## Searching over the biaxial strain in the (001) plane for a wanted volume per atom in La2AlNiO6 (P4/mmm)

The question is at what biaxial strain in the (001) plane the volume per atom of La2AlNiO6 (P4/mmm) equals 10.98 Å³, give or take 0.01 Å³. Each run is a PBEsol calculation in GPAW. The choice is limited to -1, -0.5, 0, +0.5 and +1 %. Settings in between can't be run.

At −0.5 %, the result is 10.76 Å³. The value so far is too low. Since stretching a crystal usually gives it more volume, the next setting to try is 0 %. It gives 10.83 Å³. Drawing a straight line through the last two results gives roughly +1.07 %. The nearest setting we can use is +1 %, and it gives 10.98 Å³. That matches 10.98 Å³ within the tolerance, so no more runs are needed.